## Selection of a crystal with a target formation energy from crystals that contain hafnium

This section describes a search among 16 crystals that contain hafnium for a formation energy of -2.417 eV/atom, with a tolerance of 0.100 eV/atom. Calculations are performed with PBEsol in VASP, one candidate at a time. Values of mean nearest-neighbour distance from earlier calculations are given for each candidate in the following table.

\begin{tabular}{lr}
\hline
candidate & mean nearest-neighbour distance (Å) \\
\hline
HfCu2P2 (P-3m1) & 2.35 \\
ZrHfCo3NiSi4 (P2) & 2.34 \\
ZrHfCd2O6 (P4/mmm) & 2.20 \\
Sr3HfSn2O9 (P4/mmm) & 2.20 \\
Sr2HfTiO6 (P4/mbm) & 2.11 \\
BaSrHf2O6 (Cmmm) & 2.20 \\
HfCu2 (I4/mmm) & 2.61 \\
HfPbO3 (Pnma) & 2.17 \\
HfNbC2 (R-3m) & 2.25 \\
Hf3V3Al6C10 (P-3m1) & 2.06 \\
ZrHf4Ta5Si6 (P3) & 2.64 \\
BaHfFeO4 (I4mm) & 2.05 \\
HfAl2PbO6 (P4/mmm) & 1.98 \\
Hf3Ti2Nb2C7 (Imm2) & 2.21 \\
Hf3NbO8 (P2/m) & 2.05 \\
Zr3Hf2Pb (P-6m2) & 3.10 \\
\hline
\end{tabular}

Candidates are selected using a trend found in earlier results for crystals that contain hafnium: those with a larger mean nearest-neighbour distance mostly have a higher formation energy.

As the first candidate, ZrHfCo3NiSi4 is calculated, and its formation energy comes out as -0.857 eV/atom.

The last result exceeds the target. A candidate with a smaller mean nearest-neighbour distance is therefore calculated: HfAl2PbO6 (1.98 Å), which yields -2.617 eV/atom.

A larger mean nearest-neighbour distance is sought in the next candidate because the last result lies below the target. This leads to BaHfFeO4, with 2.05 Å, which gives -2.479 eV/atom.

The search ends here, since this crystal reaches the target of -2.417 eV/atom within the tolerance after three runs.